Screening crystals that contain cadmium by phonon-limited electron mobility at 300 K

I look for a phonon-limited electron mobility at 300 K of 359 cm²/(V s), within 40 cm²/(V s), among 9 crystals that contain cadmium. Each candidate is calculated separately with PBEsol in Quantum ESPRESSO 7.5. Mobilities combine HSE06 bands (VASP) with GGA electron–phonon couplings (Quantum ESPRESSO).

Each candidate's effective electron mass, taken from earlier calculations, is shown below.

\begin{tabular}{lrr}
\hline
candidate & structure & electron mass (mₑ) \\
\hline
MgCdS2 & P3m1 & 0.2 \\
MgCdS2 & R3m & 0.2 \\
CdZnS2 & P3m1 & 0.1 \\
MgCdSe2 & R-3m & 0.2 \\
Cd2SeS & P-4m2 & 0.1 \\
Cd2TeS & P-4m2 & 0.1 \\
CdZnS2 & P-4m2 & 0.1 \\
CdTe & wurtzite & 0.1 \\
CdTe & zinc blende & 0.1 \\
\hline
\end{tabular}

Previous results for crystals that contain cadmium link effective electron mass and phonon-limited electron mobility at 300 K. Those with a larger effective electron mass mostly have a lower phonon-limited electron mobility at 300 K, and I choose on that basis.

MgCdS2 (R3m) comes first. It gives 270 cm²/(V s). Below target. The next choice is CdZnS2 (P3m1), with a smaller effective electron mass of 0.1 mₑ, giving 376 cm²/(V s). So this is the one, and I stop here.